This section determines, by LDA calculations in SIESTA 5.4.2, the pressure that brings the lattice parameter c of Ga2GeS4 (R-3m) to 33.324 Å within 0.100 Å. Calculations are available only at the following settings: 0, 2, 4 and 8 GPa.

At 0 GPa the calculation yields 34.612 Å. Present result: too high. Relevant relation: pressure usually shortens the lattice parameters. Next setting: 2 GPa. Result at 2 GPa: 33.887 Å. From the last two runs a linear estimate gives about 3.6 GPa, so the next run is at 4 GPa, the nearest setting to it. It returns 33.380 Å. With this result the target of 33.324 Å is reached within the tolerance, and the search stops.